Selecting from crystals that contain aluminium by target band gap

The aim is to find, among 13 crystals that contain aluminium, one with a band gap of 6.47 eV, to within 0.10 eV. The band gap is calculated with PBE+D3(BJ) in SIESTA 5.4.2, one candidate at a time.

Earlier calculations supply the volume per atom for the candidates, tabulated here.

```
candidate        structure  volume per atom (Å³)
AlInBiAs               R3m                30.652
Al2Ga2In4Sb3As5       Amm2                28.269
Zn2Al3GaO8            R-3m                 9.882
Al2Ga2Sb3As           Fmm2                27.618
Al3GaSb2As2           Pmm2                26.208
AlIn3As3N             P3m1                23.913
Al6Ga2SbP7              Cm                21.463
AlGa3Sb4                Cc                29.358
Al6SbAsP4               Cm                22.148
ZnAl2SnO6            P-3m1                11.178
AlBAs2              Pmn2_1                18.146
AlIn7P8              P-42m                25.237
LiAlF4                R-3m                 9.655
```

The choice is guided by earlier results for crystals that contain aluminium: where the volume per atom is larger, the band gap is mostly smaller. Candidate one is Al6SbAsP4: 1.10 eV. Too low, so the search moves to a smaller volume per atom and takes LiAlF4, with 9.655 Å³. The result is 6.46 eV. That matches the target of 6.47 eV within the tolerance, so this is the crystal looked for, found after two runs.